Biaxial strain in the (0001) plane and the density of Sc4InN5 (R-3m)

At which biaxial strain in the (0001) plane does the density of Sc4InN5 (R-3m) equal 4.996 g/cm³, within 0.009 g/cm³? The question is answered by PBE calculations in VASP. The admissible settings for a run are limited to 0, +0.8, +1.6 and +2.4 %.

The first run, at 0 %, gives 5.117 g/cm³. At this stage the result was too high. It is known that stretching a crystal usually lowers its density. Accordingly, the search moved to +1.6 %, where the calculated value was 4.994 g/cm³. The run at +1.6 % gives 4.994 g/cm³, which meets the target. In total, two runs were made.